# Finding the thickness of a hydrogen-capped film with (110) faces for a set electron affinity in Si (diamond)

The search varies the thickness of a hydrogen-capped film with (110) faces until the electron affinity of Si (diamond) matches 3.79 eV within 0.04 eV, using LDA in Quantum ESPRESSO 7.5. Before these calculations, a relaxation with PBEsol fixed the crystal structures. Runs are possible at 3.8, 7.7, 11.5 and 15.4 Å only.

The search begins at 15.4 Å, which yields 4.00 eV. The first result, from a setting at the end of the range, lies above the target. The remaining settings all lie on one side, and the search picks 11.5 Å from them. This run returns 3.93 eV. The last step moved the right way but not far enough, so the next run goes further, to 7.7 Å. It gives 3.77 eV. This result is close enough to 3.79 eV, and the search ends after three runs.